## Exercise: the density of Ru5Si3 (Pbam) as a function of the strain along [001] under uniaxial stress

Problem: at which strain along [001] under uniaxial stress does the density of Ru5Si3 (Pbam) reach 9.327 g/cm³, within 0.005 g/cm³? We answer this with PET-OMat-S calculations in UPET. Calculations are available only at the following settings: -2.4, -1.2, 0, +1.2 and +2.4 %.

We begin at +2.4 % and obtain 9.250 g/cm³. Recall that stretching a crystal usually lowers its density. The value so far being too low, the next run takes 0 %, and the result is 9.313 g/cm³. The direction was right, the distance too short. Going on to -1.2 % yields 9.338 g/cm³. Both neighbours, -1.2 % and 0 %, miss the target of 9.327 g/cm³, although it lies between their results. The nearer is -1.2 %, with 9.338 g/cm³. By linear interpolation, the target would be met at about -0.7 %.